I look for a bulk modulus of 57.61 GPa, within 5.00 GPa, among 12 crystals of space group P3m1 that contain carbon. The calculations are done with PET-MAD-S 1.6 in UPET 0.3.1, one crystal at a time.

For each candidate the formation energy is already available from earlier calculations. I list them here.

```
candidate  formation energy (eV/atom)
ZrHfW2C2                        -0.45
Hf2VCN2                         -1.48
HfMoC                           -0.53
TaVC                            -0.61
Nb2Mo2CN3                       -0.70
Ge2Pb5C3                         1.08
Ti2VCN2                         -1.49
HfTa2SiC4                       -0.20
Ta3VC2                          -0.66
HfMoCN                          -0.87
Si4SnC3                          0.35
Zr2VCN2                         -1.45
```

I rely on a pattern seen earlier for crystals of space group P3m1 that contain carbon: those with a higher formation energy mostly show a lower bulk modulus.

1. To begin, I calculate HfMoCN and obtain a bulk modulus of 268.19 GPa.
2. Too high, then. I move to Ge2Pb5C3, whose formation energy is higher at 1.08 eV/atom, and get 56.71 GPa.

The result lies within the tolerance of the target, which makes this the crystal I wanted.